Finding the pressure that gives HfO2 (P4_2/nmc) a chosen band gap

We searched for the pressure that gave HfO2 (P4_2/nmc) a band gap of 6.33 eV, within 0.01 eV. The calculations used G0W0@PBE in ABINIT 10.8.3. The geometries came from an earlier relaxation with LDA. The answer had to come from runs at 0, 3, 6, 9 and 12 GPa. Those were the only settings allowed.

We started at 0 GPa. The result was 6.38 eV. The first run sat at the edge of the available settings, and its value came out too high. That left one side to search. 6 GPa came next and gave 6.31 eV. The linear estimate from the last two runs was about 4.3 GPa. The nearest setting we could use was 3 GPa. There the value was 6.34 eV. This was within the tolerance. The search stopped.